Using UPET at the PET-MAD-S 1.6 level, we search for the biaxial strain in the (010) plane at which CsPbBr3 (Pnma) attains a volume per atom of 38.3 Å³, to within 0.1 Å³. The search is restricted to the discrete settings -1.5, -1, -0.5 and 0 %.

Starting at 0 %, we obtain 38.5 Å³. The present value is too high. Because stretching a crystal usually gives it more volume, the appropriate next setting is −0.5 %, and this yields 38.2 Å³. As this matches 38.3 Å³ within the tolerance, the procedure is complete after two runs. Interpolation indicates that exactly 38.3 Å³ corresponds to roughly −0.333 %.